### Finding a crystal with the required density among crystals that contain yttrium

We seek, among 11 crystals that contain yttrium, one with a density of 3.6 g/cm³ (tolerance 0.3 g/cm³). Candidates are calculated one by one with PBE in GPAW 26.7.0. For every candidate the mean atomic mass is known in advance:

```json
[
  {"candidate": "YFeO3", "structure": "cubic perovskite", "mean atomic mass (u)": 38.5},
  {"candidate": "LiY3Cd2Pd2", "structure": "R-3m", "mean atomic mass (u)": 88.9},
  {"candidate": "LaYRe4Si2C2", "structure": "Amm2", "mean atomic mass (u)": 105.3},
  {"candidate": "LuYO3", "structure": "P6_3/mmc", "mean atomic mass (u)": 62.4},
  {"candidate": "YAl3B2N6", "structure": "P3m1", "mean atomic mass (u)": 23.0},
  {"candidate": "YBiO3", "structure": "P3m1", "mean atomic mass (u)": 69.2},
  {"candidate": "BaYSiH", "structure": "P-6m2", "mean atomic mass (u)": 63.8},
  {"candidate": "LaYNb2O8", "structure": "I-4", "mean atomic mass (u)": 45.1},
  {"candidate": "LaYAu2Bi4", "structure": "P4mm", "mean atomic mass (u)": 182.2},
  {"candidate": "CsY2AsC", "structure": "P4mm", "mean atomic mass (u)": 79.5},
  {"candidate": "YScN2", "structure": "R3m", "mean atomic mass (u)": 40.5}
]
```

We are guided by earlier results for crystals that contain yttrium: where the mean atomic mass is higher, the density is mostly higher as well.

Candidate 1 is LuYO3, with a density of 6.9 g/cm³. Above target, so the next candidate has a lower mean atomic mass. This is YAl3B2N6, at 23.0 u, giving 3.7 g/cm³. The target of 3.6 g/cm³ is met by YAl3B2N6 (3.7 g/cm³), after two runs.